The question for Mg2C3 (Pnnm) is this: at which biaxial strain in the (001) plane does its band gap come to 1.871 eV, within 0.020 eV? Calculations with rSCAN in VASP will tell us. Here the choice is limited: a run can be performed at -2, -1, 0, +1 and +2 %, and at no other setting.

The first run, at 0 %, gives 1.977 eV. We are above the target and need a second point to see which way to go. At -2 % the calculation gives 2.211 eV.

The straight line through the two most recent runs crosses the target at about +0.9 %. Taking the closest available setting, +1 %, we find 1.866 eV. That falls within the tolerance, so no further runs are needed, and the search is complete after three runs.

For reference, the runs discussed above are gathered in the following table in the order in which they were made.

```
strain (%)	band gap (eV)
0	1.977
-2	2.211
1	1.866
```